In this section I look for the share of Se replaced by S that brings the ionisation energy of GeSe (single layer) to 4.83 eV, within 0.02 eV, with calculations done in VASP at the LDA+SOC level. The geometries were not relaxed as part of these calculations, but had been relaxed beforehand with PBE. Only the settings 0, 25, 50, 75 and 100 % were available for the runs.

The first run, at 0 %, gives 4.77 eV. A value below the target was obtained in the first run, which used a setting at one end of the range. The search is therefore continued on the one remaining side, with 50 %. The result is 4.90 eV. Drawing a straight line through the last two results, the target would be reached at about 23 %. The closest setting available is 25 %, and it gives 4.84 eV. Since this result lies within the tolerance, the search was complete after three runs.